Which of 11 crystals of space group P4mm that contain germanium has an elastic constant C33 of 239 GPa, within 9 GPa? I calculated the elastic constant C33 for one candidate at a time, using SevenNet-l3i5 in SevenNet 0.13.0.

Previous calculations provide the formation energy for all candidates, as follows:

```
candidate    formation energy (eV/atom)
HfNi2PdGe2                       -0.562
Ti2Ga2GeSn                       -0.396
TaWSi3Ge                         -0.284
Ni3PtSi2Ge2                      -0.335
Mg2ZnGeO4                        -1.824
V2Mn2SiGe                        -0.305
Nb2V2SiGe                        -0.555
RuWSi3Ge                         -0.266
Hf2V2SiGe                        -0.689
Zr2V2SiGe                        -0.726
VWSi3Ge                          -0.282
```

The choice of candidates rests on earlier results for crystals of space group P4mm that contain germanium: those with a higher formation energy mostly have a higher elastic constant C33.

For Mg2ZnGeO4, the first candidate, the result is 23 GPa.

The result is below the target, so I took Zr2V2SiGe, with a higher formation energy of -0.726 eV/atom. It gives 240 GPa.

So this crystal is the one that was wanted, and no further candidates need to be checked.